This part asks at which biaxial strain in the (001) plane the in-plane stress of CoCuAg2 (Pmm2) comes to 2.0 GPa, with a tolerance of 0.5 GPa. To answer this, calculations were run with EAM in LAMMPS 22 Jul 2025. Calculations can only be carried out at the following settings: -3, -1.5, +1.5 and +3 %.

A first run is made at −1.5 %, and it gives −2.4 GPa.

Because more stretching needs more tensile stress, and the value at this point is too low, it makes sense to move to +1.5 %. This run gave 2.2 GPa.

Since this lies within the tolerance, no further runs are needed.

If the runs are interpolated, the setting for exactly 2.0 GPa comes out as about +1.37 %.